I want to know at which strain along [0001] under uniaxial stress the maximum zone-centre phonon frequency without LO shift of Mg2ZnO3 (P-3m1) reaches 629 cm⁻¹, within 1 cm⁻¹. I answer this with r2SCAN calculations in the unnamed plane-wave code. The available runs cover -1.6, -0.8, 0, +0.8 and +1.6 % and nothing in between.

The run at 0 % comes out at 635 cm⁻¹. The result lies above the target. I do not yet know which way to go, so I try +0.8 %, which gives 632 cm⁻¹. A straight line through the last two runs reaches the target at about +1.60 %. The nearest setting available is +1.6 %, which gives 629 cm⁻¹. This result meets the target within the tolerance, and three runs were enough.